Here I looked for the biaxial strain in the (001) plane that gives Ta2NbRu3 (P4/mmm) a density of 13.277 g/cm³, allowing a deviation of 0.020 g/cm³. All runs used PBE in VASP 6.6.1. Since the calculations can only be done at -3, -2, -1 and 0 %, the question really comes down to which of these settings gets closest.

A first run at 0 % gives 13.032 g/cm³. The current result is too low, and stretching a crystal usually lowers its density. Putting those two together, the next setting to try was -1 %. It gave 13.163 g/cm³.

From the last two runs, a linear estimate gives about -1.9 %. Taking the nearest available setting, -2 %, the result is 13.279 g/cm³. That is within the tolerance, so the search stops here.